Among 13 crystals that contain oxygen, we look for one whose Young's modulus equals 92 GPa to within 7 GPa. The Young's modulus is calculated with MACE-MPA-0 in MACE 0.3.16, one candidate after another. Before starting, we list the formation energy of each candidate, which is known from earlier calculations.

```
candidate          formation energy (eV/atom)
ZrGeO3 (Pnma)                         -2.4180
LuSc3O6 (R3)                          -3.7077
LaSc2BiO6 (P-3m1)                     -3.0546
BaSc2B2O7 (R32)                       -3.1292
SrHf2PbO6 (Fm-3m)                     -3.1194
TiSi2SnO8 (Pmmm)                      -2.4839
GaCd4AgO6 (P2/m)                      -1.0954
Li2NbBiO6 (R-3)                       -1.9702
Mg2ZnHgO4 (Imm2)                      -1.7504
Ti4SN4O (Cm)                          -1.5803
GaCuSO (P3m1)                         -0.8008
AlCuO2 (P3m1)                         -1.7897
LaTiSO6 (P312)                        -2.3846
```

Among crystals that contain oxygen, a higher formation energy has mostly gone together with a lower Young's modulus in earlier results. We use this trend to decide which candidate to try next. The first candidate is LaTiSO6, and the calculation gives a Young's modulus of 152 GPa. As the last result is too high, we pick AlCuO2, whose formation energy of -1.7897 eV/atom is higher, and find 96 GPa. Since this is within the tolerance of the target, this crystal is the one we were looking for.